**Si4Ge4SnC (R3m): finding the pressure that gives a chosen volume per atom**

For Si4Ge4SnC (R3m), the aim is a volume per atom of 19.336 Å³ within 0.100 Å³. The pressure is varied, and each setting is calculated with PET-OMat-S in UPET. The available settings for this search are 0, 3, 6 and 9 GPa, so the answer has to be taken from these alone.

The initial setting is 0 GPa, and it gives 20.815 Å³. With the value too high, the choice of the next setting follows from the fact that pressure lowers the volume per atom. Accordingly, 6 GPa is tried next, and it yields 19.334 Å³. This is within the tolerance, and the search ends with two runs in total.